## The share of La replaced by Lu at which LaAlO3 (cubic perovskite) reaches a target mean nearest-neighbour distance

For LaAlO3 (cubic perovskite), we search for the share of La replaced by Lu at which the mean nearest-neighbour distance equals 2.0130 Å within 0.0040 Å. All runs use r2SCAN in the unnamed code. Runs are possible at 0, 25, 50, 75 and 100 %, and at no other setting.

The search begins at 0 %, which gives 2.0504 Å. We start at the end of the available settings, and the value comes out too high. The remaining settings all lie on one side, so we take 25 % next and find 2.0316 Å.

Through the last two results, a straight line hits the target near 50 %. At 50 %, the nearest setting we can use, we get 2.0112 Å. We accept this result, since it falls within the tolerance around the target 2.0130 Å. The search ends after three runs.